This section finds the strain along [001] under uniaxial stress at which La3Al3N2O6 (Cm) has a band gap of 2.38 eV, within 0.01 eV. The runs use PBEsol in VASP. The available runs are limited to -2.4, -1.2, 0, +1.2 and +2.4 %.

Starting at +2.4 %, the value is 2.34 eV. Too low a result at the end of the range leaves only one direction open. The first run gave such a result. The next run therefore uses 0 %. It yields 2.40 eV. A straight line through the last two runs reaches the target at about +0.8 %. The nearest setting available is +1.2 %. It gives 2.38 eV. This meets the target of 2.38 eV within the tolerance. The search is complete.

Every run described so far appears in the table below, in the order in which it was done.

| strain (%) | band gap (eV) |
|---|---|
| 2.4 | 2.34 |
| 0 | 2.40 |
| 1.2 | 2.38 |